For Cr3Ge (Cu3Au type), we ask which biaxial strain in the (111) plane gives a mean nearest-neighbour distance of 2.5717 Å, with a tolerance of 0.0030 Å, and answer it with PBE runs in CP2K. Runs can be performed at -2.25, -1.5, -0.75 and 0 %, but not at any intermediate setting.

Our first run is at 0 % and gives 2.5920 Å.

The result so far is too high. Since stretching a crystal usually moves its atoms apart, we move to −0.75 %, which gives 2.5725 Å.

This matches the target of 2.5717 Å within the tolerance, so the search ends.